The question was which of 11 crystals of space group P3m1 had an elastic constant C44 of 71.5 GPa, within 2.0 GPa. The elastic constant C44 was calculated with LDA in CP2K, one candidate at a time.

For each candidate, the volume per atom was available from previous calculations, as the table shows.

| candidate | volume per atom (Å³) |
|---|---|
| AlIn2As3 | 25.77 |
| GaInTeSe | 28.73 |
| Ga4Te2SeS | 25.70 |
| AlIn2P3 | 23.19 |
| Si3Sn | 22.56 |
| SnSeS | 23.02 |
| Si3C | 14.15 |
| AsTeI | 30.46 |
| AlIn2Sb3 | 31.87 |
| Sn3SeS5 | 21.94 |
| Al2PN | 14.58 |

For crystals of space group P3m1, earlier work had found that the elastic constant C44 tended to be lower when the volume per atom was larger. This served as a guide in choosing candidates. A first calculation, for SnSeS, gave an elastic constant C44 of 12.4 GPa. This was too low, so a crystal with a smaller volume per atom was taken next: Al2PN, whose volume per atom was 14.58 Å³. It gave 54.3 GPa. The result fell short of the target, and a candidate with a smaller volume per atom was chosen, Si3C at 14.15 Å³. This gave 71.3 GPa. The crystal Si3C met the target with 71.3 GPa, after three runs.